Looking for the right band gap among crystals that contain selenium

The task is to find, among 12 crystals that contain selenium, a crystal whose band gap is 1.778 eV within 0.100 eV. We use r2SCAN+D4 in the unnamed plane-wave code and calculate one candidate after the other. Before these calculations, all structures were relaxed with r2SCAN.

The following table gives the known mean atomic mass for each candidate.

```
candidate          mean atomic mass (u)
Be4CdSe2S3 (R3m)                   40.3
ZnGaCuSe3 (Cm)                     72.6
MgZnSe2 (P3m1)                     61.9
CuAg2Se3C3N3 (Cm)                  49.5
Li2AlInSeS3 (P1)                   41.4
Cd6TeSe2S3 (Cm)                    88.0
GaInSe3 (C2/m)                     84.3
MgZn4HgSe2S4 (Cm)                  64.4
ZnHgTeSe (P3m1)                   118.1
ZnAlGaSe4 (I-4)                    68.3
ZnCd2Se3 (Cc)                      87.9
Li2Al2SeS3 (C2)                    30.4
```

Among crystals that contain selenium, earlier results show the band gap mostly falling as the mean atomic mass rises: a higher mean atomic mass usually means a smaller band gap. This guides the search. The first candidate is Li2AlInSeS3, and its band gap comes out as 3.217 eV. The value is too high, so we choose ZnGaCuSe3, which has a higher mean atomic mass of 72.6 u. The calculation gives 0.436 eV. The last two results, joined by a straight line, point to a mean atomic mass of about 57.5 u. Among those left, MgZnSe2 is closest at 61.9 u. It gives 2.240 eV. Drawing a straight line through the last two points, we expect the target at a mean atomic mass of about 64.6 u. We pick MgZn4HgSe2S4, whose mean atomic mass of 64.4 u is nearest, and get 1.535 eV. The search ends here without a hit. The rule that guided it, combined with what we computed, points to a mean atomic mass somewhere from 61.9 u to 64.4 u. There is no untried candidate in that interval, so we stop. For the record, the closest result was the one for MgZn4HgSe2S4, at 1.535 eV.